**Tuning the lattice parameter c of CaAl2Si2 (P-3m1) by varying the share of Si replaced by Ga**

The aim of this part was to find the share of Si replaced by Ga at which the lattice parameter c of CaAl2Si2 (P-3m1) reached 7.022 Å, within 0.008 Å. To answer this, calculations were run with PBEsol in VASP. Calculations could be done only for the settings 0, 8.33, 16.67 and 25 %, and no values between or beyond these were available.

The search began at 25 %, with a result of 7.139 Å. The value from the first run was too high, and that run had been made at one end of the range of settings. This left only settings on one side, and of these 16.67 % was run next, giving 7.071 Å. The last two runs, joined by a straight line, pointed to about 10.7 %. Since the nearest available setting was 8.33 %, the run was made there. It gave 7.024 Å. As this was close enough to 7.022 Å, the search was finished.

The following table summarises the runs described above in the order in which they were performed.

| share replaced (%) | c (Å) |
|---|---|
| 25 | 7.139 |
| 16.67 | 7.071 |
| 8.33 | 7.024 |